This search varies the biaxial strain in the (100) plane for Al8CoCuRh2 (Cmmm) until its mean nearest-neighbour distance comes within 0.003 Å of 2.481 Å. Each run uses PBE in VASP 6.6.1. Runs are possible only at -3, -2, -1 and 0 %.

The first run, at 0 %, gives 2.500 Å. The value so far is too high. Since stretching a crystal usually moves its atoms apart, the next run uses -1 %. It gives 2.486 Å. The direction is right, but the step is too short. At -3 %, the value becomes 2.461 Å. Since the results at -3 % and -1 % bracket the target, we try -2 % in between and get 2.473 Å. -2 % and -1 % sit next to each other in the list of settings. Their results enclose 2.481 Å, but each misses it by more than the tolerance. The search stops here with -1 % as the closest, at 2.486 Å. A straight line between the two points crosses the target near -1.4 %.